The question is which strain along [001] under uniaxial stress gives GaN (zinc blende) a minimum direct gap of 1.494 eV, to within 0.005 eV. I answered it with LDA calculations in Quantum ESPRESSO 7.5. Geometries come from an earlier relaxation with PBE. Runs are only available at 0, +0.75, +1.5 and +2.25 %.

A first run at +0.75 % gives 1.529 eV.

Too high, but one run can't show which way to move. A second run at +1.5 %: 1.496 eV. That meets the target of 1.494 eV within the tolerance, so no further runs are needed.